### The strain along [1-100] under uniaxial stress that gives Mg2Cd3Ag3 (P-6m2) a chosen uniaxial stress

This entry finds the strain along [1-100] under uniaxial stress at which the uniaxial stress of Mg2Cd3Ag3 (P-6m2) reaches -0.73 GPa, within 0.10 GPa. Calculations with r2SCAN in VASP supply each value. Only the settings -1.6, -0.8, +0.8 and +1.6 % are available for this search.

The initial setting is -1.6 %, and the result is -1.48 GPa. The current value is too low. It is known that more stretching needs more tensile stress. This points the search to -0.8 %, and the run there gives -0.75 GPa. This lies within the tolerance, so the search stops here.